# Setting the mean nearest-neighbour distance of ZrAlB4 (Pmmm) by varying the biaxial strain in the (001) plane

The question is this. At which biaxial strain in the (001) plane does the mean nearest-neighbour distance of ZrAlB4 (Pmmm) reach 1.9913 Å, within 0.0009 Å? Calculations with PBEsol in GPAW will answer it. Only the settings -1, 0, +1 and +2 % can be computed. Values between them are not available.

At 0 %, the starting point, the value is 1.9805 Å. The current value is too low. We recall that stretching a crystal usually moves its atoms apart. This points to +1 % as the next setting, and the calculation gives 1.9858 Å.

On a linear estimate, the target lies at about +2.0 %. The nearest setting we can use is +2 %. There the value is 1.9911 Å. The target is reached at +2 %, with 1.9911 Å. In total, three runs were needed.